Finding the pressure that gives La2GeI2 (R-3m) a target band gap

The question is at which pressure the band gap of La2GeI2 (R-3m) reaches 0.268 eV, within 0.020 eV. I answered it with HSE06 calculations in VASP. The crystal structures were relaxed beforehand with rev-vdW-DF2, not with the method used for these values. For this one, runs can be done at 0, 2, 4, 6 and 8 GPa and nowhere in between.

Starting at 2 GPa, the run gives 0.597 eV. Too high, but a single run doesn't show the trend. A second run at 6 GPa gives 0.378 eV. Fitting a straight line to the last two runs suggests 8.0 GPa. The closest setting on offer is 8 GPa, and the result is 0.258 eV. The result is within the tolerance around the target, which ends the search after three runs.